Using optB88-vdW in CP2K, I searched 9 crystals that contain cadmium for a band gap of 0.80 eV, within 0.10 eV, one calculation at a time. For each candidate, the formation energy is known from earlier calculations. Here are the values.

| candidate | structure | formation energy (eV/atom) |
|---|---|---|
| CsLuCdSe3 | Cmcm | -1.398 |
| CaCdAu2 | Heusler | -0.637 |
| Zn3Cd3Se5S | P3m1 | -0.679 |
| Ga2CdS4 | spinel | -0.760 |
| GaCd2AgSe4 | I-42m | -0.518 |
| In2CdS4 | spinel | -0.791 |
| CdPbAs2 | I-42d | 0.003 |
| Al2CdS4 | spinel | -1.220 |
| CdGe2Cl6 | P-3m1 | -1.137 |

For crystals that contain cadmium, earlier results show a clear tendency: a higher formation energy mostly comes with a smaller band gap. I let this guide the choice. The search opens with CdGe2Cl6, whose band gap turns out to be 2.58 eV. The value is too high, so the next candidate has a higher formation energy: GaCd2AgSe4, at -0.518 eV/atom, giving 0.22 eV. The linear estimate from the last two results is a formation energy of about -0.670 eV/atom. Zn3Cd3Se5S, with -0.679 eV/atom, is nearest among those left and gives 0.58 eV. A straight line through the last two results puts the target at a formation energy of about -0.777 eV/atom. Of the remaining candidates, In2CdS4 comes nearest (-0.791 eV/atom), and it gives 0.86 eV. That value is what I was looking for, so the search ends with this crystal.